Using CP2K 2026.2 with PBE, several runs were made to find the biaxial strain in the (10-10) plane at which Cs2PtC2 (P-3m1) has a band gap of 1.04 eV, allowing a difference of 0.01 eV. A separate method, r2SCAN, was used to relax the crystal structures before these calculations were made. Calculations can only be carried out at the following settings: -2.25, -1.5, -0.75 and 0 %.

Starting at 0 %, the calculated value is 1.18 eV. Since the first result was too high and it came from the setting at the very end of the range, the search had to move in the only direction left. This led to -0.75 %, which gave 1.11 eV.

Following a straight line through the last two points, the target should be reached at about -1.50 %. At -1.5 %, the closest setting available, the result is 1.04 eV. Since this lies within the tolerance, no further runs are needed.